Finding the biaxial strain in the (001) plane that gives Na2MgZnAs2 (P-4m2) a chosen volume per atom

Which biaxial strain in the (001) plane gives Na2MgZnAs2 (P-4m2) a volume per atom of 20.5 Å³, within 0.1 Å³? To find out, we calculate the volume per atom with LDA in SIESTA at several settings. The choice is restricted to -2, -1, 0, +1 and +2 %, since these are the only settings at which a run can be made.

At -1 %, the starting point, the result is 19.9 Å³. So far the value is too low. Physics gives a clear hint here: stretching a crystal usually gives it more volume. Following that hint, we move to 0 % and obtain 20.2 Å³. By a straight-line estimate from the two latest runs, we need about +1.0 %. The closest setting is +1 %, which gives 20.5 Å³. This is within the tolerance, and the search ends here after three runs.